We look for the share of As replaced by Sb that brings the formation energy of Mg3As2 (Pn-3m) to -0.3336 eV/atom, with a tolerance of 0.0100 eV/atom. The calculations use PBEsol as implemented in VASP. The calculations are limited to a fixed set of settings, namely 0, 25, 50, 75 and 100 %.

At 100 %, the starting point, the result is -0.2405 eV/atom. With the first run already at an end of the range and its value too high, there was just one direction left to go. Moving that way to 75 % gave -0.2870 eV/atom. From a linear estimate based on the last two runs, the target lies at about 50 %. Running at 50 %, the nearest available setting, yields -0.3366 eV/atom. That is within the tolerance, so the search stops here.

All runs mentioned above appear in the table below, arranged in the order in which they were performed.

| share replaced (%) | formation energy (eV/atom) |
|---|---|
| 100 | -0.2405 |
| 75 | -0.2870 |
| 50 | -0.3366 |